Search over share of Te replaced by Se for GaTlTe2 (I4/mcm). Target volume per atom: 26.583 Å³ within 0.200 Å³. Each run is a PBEsol calculation in the unnamed plane-wave code. The choice is limited to 0, 25, 50, 75 and 100 %. Runs at other settings are not possible.

Starting point: 0 %. Result: 29.482 Å³. An extreme setting was used for the first run. The value it gave was too high. The search can only move one way from there. 50 % came next. It gave 27.518 Å³. Drawing a straight line through the two latest runs points to about 74 %. So the next run is at 75 %, which gives 26.463 Å³. The target was 26.583 Å³. This result is within the tolerance. No further runs are needed.